Setting the lattice parameter c of InFe (P6/mmm) by adjusting the share of In replaced by Pb

The task is to find the share of In replaced by Pb that brings the lattice parameter c of InFe (P6/mmm) to 4.635 Å within 0.007 Å. I use r2SCAN in the unnamed plane-wave code for each run. For the calculations, I am limited to 0, 16.7, 50, 83.3 and 100 %.

At 83.3 % I obtain 4.697 Å.

Since the result is too high and a single run shows no direction, I add a run at 50 %. It yields 4.638 Å. The result lies within the tolerance, and I end the search.